Which of 12 crystals that contain chlorine has a mean nearest-neighbour distance of 2.5029 Å, within 0.0400 Å? Candidates are calculated one after another with vdW-DF-C09 in SIESTA.

The following table gives the mean atomic mass of each candidate, known in advance.

| candidate | structure | mean atomic mass (u) |
|---|---|---|
| YCl | R-3m | 62.2 |
| ZrNCl | R-3m | 46.9 |
| ScCl | R-3m | 40.2 |
| AgCl | rock salt | 71.7 |
| TlCl | rock salt | 119.9 |
| TlCdCl3 | cubic perovskite | 84.6 |
| Tl2BrCl | R-3m | 131.0 |
| CdCl2 | R-3m | 61.1 |
| NbWN2Cl2 | Cm | 62.6 |
| KCdCl3 | cubic perovskite | 51.6 |
| Ag2AuCl3 | Cmcm | 86.5 |
| CrClO | Pmmn | 34.5 |

The choice is guided by a trend seen in earlier results for crystals that contain chlorine: the mean atomic mass and the mean nearest-neighbour distance mostly rise together. YCl is calculated first, giving 2.7492 Å. The result is too high. ScCl, whose mean atomic mass is lower at 40.2 u, follows and gives 2.5657 Å. From a straight line through the two latest results, a mean atomic mass of about 32.7 u is expected. Of the remaining crystals, CrClO (34.5 u) is nearest, giving 2.0785 Å. The search was ended without a match. From the results obtained and the rule applied in the search, the wanted crystal is expected to have a mean atomic mass between 34.5 u and 40.2 u, but none of the untried candidates falls in this range. The closest value was found for ScCl, at 2.5657 Å.